This search looks for the thickness of a film with (110) faces at which Ga2GeS (I-42d) has a mean nearest-neighbour distance of 2.381 Å, within 0.002 Å. Each run uses PBEsol in GPAW. Runs are available only at 4, 7.9, 11.9 and 15.8 Å.

Starting at 15.8 Å, the calculation gives 2.417 Å. The starting setting was the most extreme one available. Its value exceeded the target. Settings on the far side do not exist, so the search moved the other way. With 11.9 Å, the value is 2.414 Å. The step went the right way. It did not reach the target, so 7.9 Å is next. It gives 2.409 Å. The last step went the right way but not far enough. The next run is at 4 Å. It gives 2.382 Å. No further runs are needed. The tolerance is met.